## Adjusting pressure to reach a target melting point for AgCl (rock salt)

This section determines the pressure for which the melting point of AgCl (rock salt) is 668 K within 10 K. All runs use r2SCAN in VASP 6.6.1. Melting points come from a machine-learned potential, with a correction to r2SCAN. Runs are available at 0, 1, 2 and 4 GPa and at no intermediate or further settings.

The first run, at 0 GPa, gives 508 K. The first run used a setting at one end of the available range, and the result was too low. Only settings on one side are therefore left, and 1 GPa was run next. It gave 605 K. The straight line through the two most recent results crosses the target at about 1.6 GPa. At 2 GPa, the nearest setting available, the result is 667 K. The result is within the tolerance, which ends the search. In total, three runs were needed.